Which of 13 crystals of space group P4/mmm has a mean nearest-neighbour distance of 2.326 Å, within 0.020 Å? We calculate the mean nearest-neighbour distance one candidate at a time with PBEsol in the unnamed code.

We start from the mean atomic mass, already known for all candidates:

```
candidate  mean atomic mass (u)
YScN2                     40.47
AlCu3                     54.41
Ca6GeSnO2                 46.38
TaNb3                    114.92
NbV3                      61.43
Ba2InPO6                  51.64
FeNi2Pt                   92.08
ZrVSiC                    45.57
Cd2AsH                    75.19
AgPt                     151.48
CdHgO2                    86.25
Zr2AsN                    67.84
PtIr                     193.65
```

Earlier results for crystals of space group P4/mmm suggest a rule of thumb. If the mean atomic mass is higher, the mean nearest-neighbour distance is mostly larger as well, and this steers the search.

Our first calculation, for NbV3, yields 2.639 Å. This is too high, so we move to a crystal with a lower mean atomic mass: YScN2, with 40.47 u. It gives 2.337 Å. This is the crystal we look for, and no further candidates are needed.